Runs at different values of the pressure were performed with PBE+D3(BJ) in Quantum ESPRESSO in order to bring the bulk modulus of SnS2 (CdI2 type) to 41.09 GPa, within 0.60 GPa. The set of settings for which runs are possible is limited to 0, 0.5, 1 and 1.5 GPa.

At 0 GPa, a value of 36.53 GPa is obtained. Since the value at the extreme setting used first was too low, the search was continued on the only remaining side, with 1 GPa. A value of 45.11 GPa was obtained. A straight line through the last two results reaches the target at about 0.53 GPa. The nearest available setting, 0.5 GPa, gives 40.98 GPa. The target value, 41.09 GPa, is thus reached within the tolerance, and the search was stopped.